# Tuning the strain normal to the plane of AlGa5As6 (P3m1) through the biaxial strain in the (0001) plane

I looked for the biaxial strain in the (0001) plane at which AlGa5As6 (P3m1) has a strain normal to the plane of 0.79 %, within 0.10 %. The runs used PBEsol in VASP 6.6.1. Keep in mind that the settings are limited to -2.4, -1.2, +1.2 and +2.4 %.

The first run, at -1.2 %, gave 0.57 %.

The value is too low. From physics, a crystal that is stretched in a plane usually gets thinner across it. So the next run uses -2.4 %. The result is 1.17 %.

Neither -2.4 % nor -1.2 % is within the tolerance, though 0.79 % lies between their results. They are neighbours, so nothing is left to try. The nearer one is -1.2 %, at 0.57 %. A linear estimate gives about -1.6 %.